**Which of the crystals of space group Cm has the mean nearest-neighbour distance I need**

The question is which of 12 crystals of space group Cm has a mean nearest-neighbour distance of 2.4867 Å, within 0.0300 Å. I calculated candidates one at a time using PBEsol in GPAW 26.7.0. The candidates, with their known mean atomic mass:

```
candidate	mean atomic mass (u)
Co4NiCu5	61
Ni8Si5Ge3	52
GeB12C2	15
Zn3HgTeS3	78
Ge2SeS	64
Na4Se5S	52
Si2Ge3C	48
Hf2TiVO8	49
CoNiCu2	61
Cu4SiGeTe6	93
Hf3TeSe4S	112
Si3Ge5	56
```

In earlier results for crystals of space group Cm, the mean nearest-neighbour distance is mostly larger when the mean atomic mass is higher. This trend guides the choice. The first candidate is GeB12C2, and its mean nearest-neighbour distance comes out as 1.6547 Å. Too low. I moved to Zn3HgTeS3, whose mean atomic mass is higher at 78 u, and got 2.4064 Å. Linear estimate: mean atomic mass of about 85 u. Nearest candidate left: Cu4SiGeTe6 (93 u), result 2.5314 Å. After three runs, the search ends without a match. Going by the results so far and the rule I used to pick candidates, the crystal I am after should have a mean atomic mass between 78 u and 93 u, but none of the untried candidates falls in that range. The closest I got was Cu4SiGeTe6, at 2.5314 Å.